# Searching crystals of space group P1 for a given formation energy

This section searches 9 crystals of space group P1 for a formation energy of -1.60 eV/atom, with a tolerance of 0.04 eV/atom. The calculations use PBEsol in VASP and proceed candidate by candidate.

Earlier calculations give the volume per atom of every candidate. These values are collected in the following table.

```
candidate      volume per atom (Å³)
Mg2Ag4Ge2Te7S                  29.6
Ta3Nb3P4N2                     14.0
AlGa3Pb2O8                     14.8
KNaLi6Pb2O8                    12.0
Al10GaInP6N6                   15.2
Zr2Hf2TeSe3S4                  30.8
TiSi2GeN4O2                    13.3
AlGaIn2S6                      23.8
Ga3InS6                        22.2
```

Earlier results for crystals of space group P1 show that those with a larger volume per atom mostly have a higher formation energy. This trend guides the choice of the next candidate.

1. For TiSi2GeN4O2, the first candidate, the calculation yields -1.50 eV/atom.
2. The result exceeds the target. We therefore turn to KNaLi6Pb2O8, whose volume per atom of 12.0 Å³ is smaller. Its value is -1.59 eV/atom.

The tolerance is satisfied. The search ends with this crystal.